The question is which biaxial strain in the (0001) plane brings the in-plane stress of Ti5V2C2N5 (R3m) to 13.42 GPa, within 1.00 GPa. Calculations with PET-OMAD-S in UPET answer it. The set of possible settings is limited to -3, -1.5, +1.5 and +3 %.

Run one is at -3 %. It gives -15.90 GPa. The value so far is too low. It is known that more stretching needs more tensile stress. This points to +1.5 %. The run there gave 7.34 GPa. Fitting a straight line to the last two points puts the target at about +2.7 %. The run at +3 %, the nearest option, gives 13.83 GPa. The value falls inside the tolerance. The search took three runs in all.